# Finding the biaxial strain in the (0001) plane that gives Ti (hcp) its target c-axis Drude plasma energy

We want the biaxial strain in the (0001) plane at which the c-axis Drude plasma energy of Ti (hcp) comes to 3.640 eV, give or take 0.020 eV. Calculations with PW91 in VASP should tell us. The settings available for runs are -1.5, 0, +1.5 and +3 %, and only those.

First up is +1.5 %, giving 3.791 eV. Since the result is too high and a single run gives no direction, we add a run at +3 %, which gives 3.630 eV. Good enough: it is inside the tolerance band around 3.640 eV, so no further runs are needed. Exactly 3.640 eV would fall at about +2.91 %, going by interpolation between the runs.